Calculations with LDA in SIESTA were run on 8 crystals of space group P-4m2 that contain tellurium, one at a time, to find one whose maximum zone-centre phonon frequency without LO shift reached 285.22 cm⁻¹ within 5.00 cm⁻¹.

The table below records the volume per atom of the candidates, taken from earlier calculations.

| candidate | volume per atom (Å³) |
|---|---|
| LiIn3P2Te2 | 27.811 |
| In3CuP2Te2 | 26.968 |
| HgZnTe2 | 30.689 |
| MgZnTe2 | 30.445 |
| In3AuP2Te2 | 28.445 |
| ZnCdTe2 | 30.638 |
| FeCoTe2 | 20.142 |
| ZnPbTe2 | 35.901 |

Previous results for crystals of space group P-4m2 that contain tellurium had shown that the maximum zone-centre phonon frequency without LO shift was mostly lower where the volume per atom was larger. This was used to pick candidates.

The first crystal calculated was HgZnTe2, with a result of 182.89 cm⁻¹.

Result too low. Moved to a smaller volume per atom with In3CuP2Te2 (26.968 Å³): 313.45 cm⁻¹.

The last two results, joined by a straight line, placed the target near a volume per atom of 27.773 Å³. The nearest candidate left, LiIn3P2Te2 at 27.811 Å³, was run next and gave 377.98 cm⁻¹.

The run on LiIn3P2Te2 did not follow the rule of thumb and took the result away from the target. Other factors besides the volume per atom were at work. The search went on. Since the value was too high, the next candidate needed a larger volume per atom. MgZnTe2, at 30.445 Å³, was run and gave 283.02 cm⁻¹.

That matched the target of 285.22 cm⁻¹ within the tolerance, and the search among crystals stopped here.